**Search over share of S replaced by As for a set maximum gap near the Fermi level of MoS2 (R3m)**

The maximum gap near the Fermi level of MoS2 (R3m) should come to 0.740 eV (tolerance 0.020 eV). The share of S replaced by As is varied, and each setting is calculated with r2SCAN+D3(BJ) in the unnamed code. The available settings are 0, 3.12, 5.56 and 12.5 %, and no others can be run.

Starting at 0 %, the calculation gives 1.004 eV. With the first run at the end of the range and the result too high, the search can only go one way. 5.56 % comes next and gives 0.746 eV. Result accepted: 5.56 % gives 0.746 eV, close enough to 0.740 eV, after two runs.